Among 15 films with (0001) faces, which one comes to a work function of 4.41 eV, within 0.04 eV? To find out, r2SCAN calculations are run in the unnamed plane-wave code, one crystal at a time. The mean nearest-neighbour distance of each candidate is known from earlier calculations:

| candidate | crystal structure | film | mean nearest-neighbour distance (Å) |
|---|---|---|---|
| WSiGe(0001) | P3_212 | 11.1 Å | 2.5108 |
| Ag3Au2(0001) | R-3m | 11.8 Å | 2.8964 |
| Ti4Al3(0001) | P6_3/m | 4.5 Å | 2.7677 |
| MoPb2(0001) | P6_222 | 15.1 Å | 2.8732 |
| Ni3S2(0001) | R32 | 4.8 Å | 2.1782 |
| TaGeAs(0001) | – | 9 Å, As at the surface | 2.6387 |
| Al4CoIr2(0001) | R-3m | 19.9 Å | 2.4903 |
| Ag(0001) | P6_3/mmc | 7.1 Å | 2.8891 |
| HfNi3(0001) | R-3m | 6.3 Å | 2.5595 |
| Cu3Ge(0001) | P6_3/mmc | 12.5 Å | 2.5585 |
| InNi3(0001) | P6_3/mmc | 8.3 Å | 2.5041 |
| AlCu2Sn2(0001) | – | 13 Å, Al at the surface | 2.6021 |
| Li2AgGe(0001) | R-3m | 14.4 Å | 2.5748 |
| Nb3S4(0001) | P6_3/m | 6.7 Å | 2.4012 |
| Mn3Ir(0001) | – | 8 Å, Mn at the surface | 2.3509 |

To choose among the candidates, we use what earlier results show for films with (0001) faces: a larger mean nearest-neighbour distance mostly comes with a smaller work function.

1. First calculated: MoPb2(0001), giving 4.12 eV.
2. The value falls short, so the next choice is Ti4Al3(0001), with a smaller mean nearest-neighbour distance of 2.7677 Å. It comes out at 4.37 eV.

This crystal is the one that was looked for, so the search stops here.